Among 9 crystals that contain zinc, one with a band gap of 3.010 eV, within 0.100 eV, is sought. Candidates are calculated one at a time with mTASK in VASP 6.6.1. Before these calculations, all structures had been relaxed with r2SCAN.

Known values of mean atomic mass for the candidates:

```
candidate  structure  mean atomic mass (u)
Zn3CdS4        P-43m                  54.6
ZnCd2Te3        P3m1                 112.2
ZnCd2O3       Cmc2_1                  56.4
Zn2CdO3       Cmc2_1                  48.5
ZnTe       NiAs type                  96.5
ZnCd5O6         P31m                  60.3
ZnO         wurtzite                  40.7
Zn3TeSeS        Imm2                  72.5
ZnO2            Pa-3                  32.5
```

In earlier results for crystals that contain zinc, mean atomic mass and band gap mostly move in opposite directions, a higher mean atomic mass coming with lower values of band gap. The next candidate is chosen accordingly.

First comes ZnCd2O3, which gives 1.209 eV. The value is too low, so ZnO2 is tried next for its lower mean atomic mass of 32.5 u. It gives 3.910 eV. A straight line through the last two results puts the target at a mean atomic mass of about 40.5 u. Of the crystals left, ZnO comes nearest (40.7 u), and it gives 2.135 eV. No untried candidate has a mean atomic mass between 32.5 u and 40.7 u, the range indicated by the results and the search rule. The search therefore ends without a hit. Of the crystals tried, ZnO came closest, at 2.135 eV.